### Screening of crystals of the ReO3 type by longitudinal speed of sound

The task is to find a crystal with a longitudinal speed of sound of 4.6 km/s, within 0.1 km/s, among 8 crystals of the ReO3 type. Calculations run one by one with PBEsol in VASP. Earlier calculations give the mean nearest-neighbour distance for every candidate. These values are listed here.

| candidate | mean nearest-neighbour distance (Å) |
|---|---|
| MoO3 | 1.895 |
| TcO3 | 1.860 |
| ReO3 | 1.884 |
| WO3 | 1.904 |
| WS3 | 2.319 |
| WSe3 | 2.444 |
| ScF3 | 2.013 |
| AlF3 | 1.804 |

For crystals of the ReO3 type, earlier results link mean nearest-neighbour distance and longitudinal speed of sound. A larger mean nearest-neighbour distance mostly means a lower longitudinal speed of sound. The next candidate is chosen on that basis.

1. The first candidate is ScF3. Its longitudinal speed of sound comes out as 7.7 km/s.
2. The value is too high, so the search moves to a larger mean nearest-neighbour distance. WSe3 has 2.444 Å, and its result is 4.6 km/s.

This is the crystal that was looked for. The search ends here.